**Matching a target ionisation energy within a set of films that contain selenium**

We calculate the ionisation energy of 11 films that contain selenium one by one with HSE06 in VASP 6.6.1 until one reaches 6.299 eV within 0.060 eV. We use crystal structures that were relaxed beforehand with PBE.

Earlier calculations give the band gap of each candidate, as the following table lists.

| candidate | crystal structure | film | band gap (eV) |
|---|---|---|---|
| ZnSe(110) | zinc blende | 6.1 Å | 2.924 |
| Sb2Te2Se(010) | Cm | 8.4 Å | 1.429 |
| SnPb2Te2Se(10-10) | P-3m1 | 15.7 Å | 0.884 |
| CdHgTeSe(11-20) | R3m | 6.8 Å | 1.771 |
| Zn3TeSe2(110) | – | 12 Å, Te at the surface | 2.269 |
| SnSe(001) | rock salt | 9.1 Å | 0.685 |
| Ge2SnTe2Se(11-20) | P3m1 | 8.5 Å | 1.117 |
| Cd2HgSeS2(11-20) | P3m1 | 8.5 Å | 2.031 |
| GaCuSe2(110) | I-42d | 6.0 Å | 1.639 |
| Pb2TeSe(11-20) | R-3m | 9.0 Å | 1.577 |
| Mg2GeSe3(11-20) | P-3m1 | 7.9 Å | 1.910 |

Earlier results for films that contain selenium show that those with a larger band gap mostly have a higher ionisation energy. This guides the choice of candidates. Our first calculation, for Ge2SnTe2Se(11-20), gives an ionisation energy of 5.089 eV. Since the result is too low, the next candidate has a larger band gap. We choose Zn3TeSe2(110) (2.269 eV) and obtain 5.670 eV. This is too low, so we turn to a crystal with a larger band gap: ZnSe(110), with 2.924 eV, which gives 6.348 eV. We reach the target with ZnSe(110), at 6.348 eV, after three runs.